### Screening crystals of space group R-3 by minimum direct gap

Question: which of 10 crystals of space group R-3 has a minimum direct gap of 4.1 eV, within 0.1 eV? The minimum direct gap is calculated with rSCAN in VASP 6.6.1, one candidate at a time. Relaxation of the structures was done first, with PBE.

Already known for every candidate is its mean atomic mass:

| candidate | mean atomic mass (u) |
|---|---|
| Ba6Na2BiSbO12 | 63.30 |
| Na2Sr6BiSbO12 | 49.75 |
| Li2HgSi2O6 | 33.33 |
| Li2MgSi2O6 | 17.30 |
| Na2Ca6BiSbO12 | 36.78 |
| Na2Pb6BiSbO12 | 82.36 |
| Li2NbSbO6 | 32.45 |
| Ba2CdB6O12 | 30.66 |
| CaLi2Si2O6 | 18.74 |
| MgCu2Si2O6 | 27.60 |

Earlier results for crystals of space group R-3 show that those with a higher mean atomic mass mostly have a smaller minimum direct gap. This guides the choice. The first candidate is Li2NbSbO6. Its minimum direct gap comes out as 3.5 eV. The value falls short of the target, so the choice moves to a lower mean atomic mass. CaLi2Si2O6 (18.74 u) gives 4.1 eV. The search is over: this is the crystal sought. Total: two runs.